# Progress on matching a set maximum zone-centre phonon frequency without LO shift among crystals that contain ruthenium

We have been working through 13 crystals that contain ruthenium to find one with a maximum zone-centre phonon frequency without LO shift of 448.75 cm⁻¹, within 10.00 cm⁻¹, by calculating the maximum zone-centre phonon frequency without LO shift of each candidate in turn with PET-OMat-S in UPET.

Below, each candidate appears with its mean atomic mass, which was available from the outset.

| candidate | structure | mean atomic mass (u) |
|---|---|---|
| PdRuSi | P-62m | 78.52 |
| CrRuN2 | P3m1 | 45.27 |
| NiRu3Si3Ge | Pm | 64.85 |
| CoIr2Ru | Cm | 136.11 |
| Co2RuSi6 | I4/mmm | 43.05 |
| TaAlRu2 | P4/mmm | 102.52 |
| CoRu6Mo3 | P3m1 | 95.32 |
| CoRuSi2 | P4/mmm | 54.04 |
| ZnRuB4 | Pmm2 | 34.95 |
| NiPtRu3Si5 | P4mm | 69.74 |
| CoNiCuRu | F-43m | 70.56 |
| Ni3Ru | Cu3Au type | 69.29 |
| Ni2Ru2SiGe | P-6m2 | 70.04 |

Since earlier work on crystals that contain ruthenium found that a higher mean atomic mass usually accompanies a lower maximum zone-centre phonon frequency without LO shift, the candidates were chosen with this in mind.

The search opened with Ni2Ru2SiGe, which gave 351.37 cm⁻¹.

With the value below the target, we moved to CoRuSi2, whose mean atomic mass of 54.04 u is lower, and found 454.44 cm⁻¹.

That matches the target of 448.75 cm⁻¹, and the search was complete.